## On the strain along [001] under uniaxial stress required for a prescribed volume per atom of SrTiO3 (Amm2)

This section determines the strain along [001] under uniaxial stress at which the volume per atom of SrTiO3 (Amm2) equals 11.70 Å³ to within 0.02 Å³, using PBEsol calculations in GPAW 26.7.0. Only the settings -3, 0, +1.5 and +3 % are accessible to the calculations.

Starting at +1.5 %, the calculation returns 11.99 Å³. The current value is too high. It is known that stretching a crystal usually gives it more volume. The search therefore moves to 0 %, which yields 11.88 Å³.

From a linear estimate based on the last two runs, the target lies at about -2.5 %. The next run is therefore made at -3 %, the nearest available setting, and gives 11.69 Å³. The result is within the tolerance, so the search is complete after three runs.